For ThGeO4 (I4_1/a), we search for the biaxial strain in the (001) plane that brings the volume per atom to 12.607 Å³, within 0.020 Å³. Each run uses PBEsol in the unnamed code. Only the settings -1.5, -0.75, 0, +0.75 and +1.5 % are available for a run, and the search stays within them.

At +0.75 %, the first calculation yields 12.705 Å³.

So far the value is too high. We know that stretching a crystal usually gives it more volume. This points to 0 % as the next setting, and it yields 12.612 Å³. The result falls within the tolerance, which completes the search.